Strain along [110] under uniaxial stress as a means of setting the minimum direct gap of ScAl3N4 (Pm-3m)

We determine the strain along [110] under uniaxial stress at which the minimum direct gap of ScAl3N4 (Pm-3m) reaches 4.365 eV to within 0.010 eV, using r2SCAN0 calculations in VASP. Prior to these calculations, all structures were relaxed using PBEsol. Runs are available exclusively at 0, +1, +2 and +3 %, and no intermediate settings were examined.

An initial run at 0 % yields 4.525 eV. With the extreme setting yielding an excessive value in the first run, the remaining candidates all lie on a single side. The subsequent calculation at +1 % returns 4.460 eV. From a linear estimate through the last two points, the target should lie at roughly +2.5 %. At +2 %, the closest available setting, we obtain 4.369 eV. As this matches 4.365 eV within the tolerance, the procedure is complete after three runs.

All calculations are summarised in the following table, in chronological order.

```
strain (%),minimum direct gap (eV)
0,4.525
1,4.460
2,4.369
```